The aim is to find, among 11 point defects in crystals that contain tin, one with a maximum gap near the Fermi level of 1.90 eV ± 0.07 eV. Candidates are calculated one by one with GFN1-xTB in tblite. Earlier calculations provide the distance to the site's neighbours for all candidates. They are listed here.

| candidate | crystal structure | defect | mean distance to neighbours (Å) |
|---|---|---|---|
| Si11Sn | Cm | As-doped, cell of 36 atoms | 2.566 |
| Si7SnC8 | R3m | 4.17% B | 2.015 |
| Si7Ge8Sn | Cm | Sb-doped, cell of 32 atoms | 2.664 |
| Si4Ge5Sn | Imm2 | P-doped, cell of 30 atoms | 2.405 |
| Si6SnC7 | R3m | 5.56% Ga | 2.062 |
| Si5SnC6 | R3 | B-doped, cell of 24 atoms | 2.029 |
| Si5Ge6Sn | C2 | Ga-doped, cell of 48 atoms | 2.545 |
| Si3SnC4 | P3m1 | Ge-doped, cell of 32 atoms | 1.995 |
| Si4SnC5 | I-4m2 | N-doped, cell of 50 atoms | 1.939 |
| Si3Ge6Sn | Cm | P-doped, cell of 30 atoms | 2.430 |
| Si5SnN8 | Pm | 12.5% O | 1.683 |

Earlier data on point defects in crystals that contain tin show a trend. A larger distance to the site's neighbours mostly comes with a smaller maximum gap near the Fermi level. The search begins with B-doped Si5SnC6. The calculated maximum gap near the Fermi level is 2.45 eV. This is too high. A crystal with a larger distance to the site's neighbours is next: Si6SnC7 with 5.56% Ga, with 2.062 Å. It gives 1.87 eV. This crystal matches the target. No further candidates are needed.